Setting the bulk modulus of Si5Ge3 (P-43m) by adjusting the share of Ge replaced by C

Using LDA in CP2K, I searched for the share of Ge replaced by C at which Si5Ge3 (P-43m) has a bulk modulus of 90.46 GPa, within 4.00 GPa. Runs were only possible at 0, 33.3, 66.7 and 100 %, so the answer is limited to those points.

I began at 33.3 % and got 108.43 GPa. That is too high, and one run doesn't show which way to go, so the second run is at 66.7 %. It gives 132.82 GPa. From a linear estimate through the last two runs, the target should be near 9 %. The closest available setting, 0 %, gives 88.58 GPa. That matches 90.46 GPa within tolerance, so the search is done.